Setting the mean nearest-neighbour distance of Al2O3 (R-3c) through the biaxial strain in the (0001) plane

At which biaxial strain in the (0001) plane does the mean nearest-neighbour distance of Al2O3 (R-3c) reach 1.8633 Å, within 0.0009 Å? Answered by PET-MAD-S 1.6 calculations in UPET. Runs are possible only at -0.5, 0, +0.5 and +1 %.

Run 1, at 0 %, gives 1.8572 Å. Stretching a crystal usually moves its atoms apart. With the value too low, this points to +1 %, which gives 1.8688 Å. A straight line through the last two results points to about +0.53 %. +0.5 % is the nearest setting and gives 1.8630 Å. This lies within tolerance. No further runs are needed.